Goal: the pressure where Sc2GeTe2Se2 (Imm2)'s lattice parameter a comes to 5.5362 Å, within 0.0070 Å. Calculations are done with MACE-MPA-0 in MACE. We can run the calculation at 0, 1, 2, 3 and 4 GPa only.

We begin at 0 GPa and get 5.6214 Å. At this point the value is too high. The next setting follows from a known fact: pressure usually shortens the lattice parameters. So we take 2 GPa. This gives 5.5495 Å. This moved toward the target, but not far enough. The next run is at 3 GPa. It gives 5.5158 Å. No setting meets the target. The settings 2 GPa and 3 GPa are neighbours, and 5.5362 Å lies between their results. Neither is close enough. The nearest is 2 GPa, which gives 5.5495 Å. Linear interpolation puts the target at about 2.4 GPa.